**The pressure at which Sn (diamond) attains a given change in volume per atom**

The task is to find the pressure that brings the change in volume per atom of Sn (diamond) to -2.238 %, within 0.100 %, with r2SCAN calculations in the unnamed code. Runs could be performed at 0.5, 1, 1.5 and 2 GPa and at no other settings.

The initial run at 1.5 GPa yields -3.176 %.

The value falls short of the target, and the way to go is not yet known. A run at 1 GPa gives -2.181 %. The target of -2.238 % is met at 1 GPa, where the value is -2.181 %.